**A hunt through crystals of space group P6_3mc for a given maximum zone-centre phonon frequency without LO shift**

Among 10 crystals of space group P6_3mc, we search for one with a maximum zone-centre phonon frequency without LO shift of 738.71 cm⁻¹, within 20.00 cm⁻¹, calculating each candidate in turn with PET-OMat-S+D3(BJ) in UPET. Earlier calculations already give the mean nearest-neighbour distance of each candidate, listed below.

\begin{tabular}{lr}
\hline
candidate & mean nearest-neighbour distance (Å) \\
\hline
NaFeN & 2.0503 \\
GaInTe2 & 2.7000 \\
TaInC2 & 2.0558 \\
GaInS2 & 2.4450 \\
TiSiC2 & 1.9147 \\
GeSiC2 & 1.9014 \\
MgZnSe2 & 2.4793 \\
Al3As2P & 2.4067 \\
SnS2 & 2.5813 \\
GaInSe2 & 2.5764 \\
\hline
\end{tabular}

Earlier data on crystals of space group P6_3mc suggest that the mean nearest-neighbour distance and the maximum zone-centre phonon frequency without LO shift move apart: a larger mean nearest-neighbour distance mostly comes with a lower maximum zone-centre phonon frequency without LO shift. The choice of candidates follows this.

GaInSe2 goes first, with a maximum zone-centre phonon frequency without LO shift of 260.67 cm⁻¹.

Since the value lies below the target, we choose NaFeN for its smaller mean nearest-neighbour distance, 2.0503 Å. Its result is 632.10 cm⁻¹.

The result falls short. The next candidate, TiSiC2, has a smaller mean nearest-neighbour distance of 1.9147 Å and yields 800.83 cm⁻¹.

After three runs, the search ends without a match. The results so far and the rule that guides the search put the mean nearest-neighbour distance of the wanted crystal between 1.9147 Å and 2.0503 Å, yet none of the untried candidates falls in that range. The closest result belongs to TiSiC2, at 800.83 cm⁻¹.